Among 12 point defects in crystals that contain carbon, which one reaches a substitution energy of 1.4 eV within 0.2 eV? The substitution energy is calculated for a single candidate at a time, using PBE in the unnamed code.

The following table summarises what earlier calculations tell us about the change in volume per atom of each candidate.

\begin{tabular}{lrrr}
\hline
candidate & crystal structure & defect & change in volume (\%) \\
\hline
Hf2Ti4C3N3 & C2 & S-doped, cell of 36 atoms & 2.919 \\
Si2GeSnC2 & P3m1 & Sb-doped, cell of 54 atoms & 0.937 \\
Si3Ge2SnC2 & P3m1 & B-doped, cell of 32 atoms & 0.303 \\
SiGe6C & P3m1 & P-doped, cell of 32 atoms & -0.545 \\
MoSiC2 & P6\_3mc & Sb-doped, cell of 32 atoms & 2.603 \\
TaMoCN & P3m1 & Bi-doped, cell of 32 atoms & 2.381 \\
HfTa2C3 & Immm & N-doped, cell of 30 atoms & -0.200 \\
HfSiC2 & Cm & Sc-doped, −1.5\% biaxial strain in the (11-20) plane, cell of 32 atoms & -0.161 \\
V2Si3C5 & P3m1 & Ga-doped, cell of 40 atoms & 0.913 \\
Na2CO3 & C2/m & Al-doped, cell of 48 atoms & 5.601 \\
Ti3WC4 & R-3m & Ta-doped, cell of 32 atoms & 0.667 \\
Si3GeC2 & I-4m2 & N-doped, cell of 30 atoms & -0.713 \\
\hline
\end{tabular}

Previous results for point defects in crystals that contain carbon point to a simple trend, in which those with a larger change in volume per atom mostly also have a higher substitution energy. The choice of candidates follows this trend. For the first candidate, N-doped HfTa2C3, the calculation gives -0.9 eV. To bring the result up, we choose Sb-doped Si2GeSnC2, whose change in volume per atom is larger at 0.937 %. The calculation gives 1.5 eV. So this is the crystal in question, and no further candidates need to be checked.